## Screening films with (11-20) faces for a target surface energy

Among 13 films with (11-20) faces, a crystal with a surface energy of 2.2 J/m², within 0.1 J/m², was sought. Candidates were calculated one after another using PBE in the unnamed plane-wave code. Values of mean nearest-neighbour distance for each candidate, taken from earlier calculations, were as follows.

| candidate | crystal structure | film | mean nearest-neighbour distance (Å) |
|---|---|---|---|
| Al2In2CoAu(11-20) | R-3m | 6.3 Å | 2.51 |
| LiSiGe(11-20) | R3m | 11.6 Å | 2.48 |
| TiAl4(11-20) | R-3m | 5.9 Å | 2.74 |
| Al2Ga2InSb5(11-20) | R3m | 4.5 Å | 2.66 |
| Al3In2Sb5(11-20) | R3m | 4.5 Å | 2.69 |
| AlInCu2O4(11-20) | P-3m1 | 7.8 Å | 1.89 |
| NiAs(11-20) | NiAs type | 9.1 Å | 2.36 |
| Nb2CN(11-20) | R-3m | 6.3 Å | 2.10 |
| Al4CoAg(11-20) | R-3m | 8.3 Å | 2.42 |
| LaY4N5(11-20) | R-3m | 5.3 Å | 2.34 |
| AlN(11-20) | wurtzite | 4.7 Å | 1.83 |
| GaIn4Sb5(11-20) | R3m | 4.6 Å | 2.77 |
| In2CO(11-20) | R3m | 5.5 Å | 2.14 |

Candidates were picked using a trend seen in earlier results for films with (11-20) faces, where those with a larger mean nearest-neighbour distance mostly showed a lower surface energy. LiSiGe(11-20) was calculated first and gave 0.8 J/m². To bring the value up toward the target, AlInCu2O4(11-20) was taken next for its smaller mean nearest-neighbour distance of 1.89 Å. The result was 0.7 J/m². Contrary to the rule of thumb, AlInCu2O4(11-20) moved the result away from the target. This showed that mean nearest-neighbour distance alone did not decide the outcome, and the search went on. Since the last result fell short of the target, AlN(11-20) was tried next, as its mean nearest-neighbour distance of 1.83 Å was smaller. It gave 2.3 J/m². This crystal was within the tolerance of the target, and the search ended after three runs.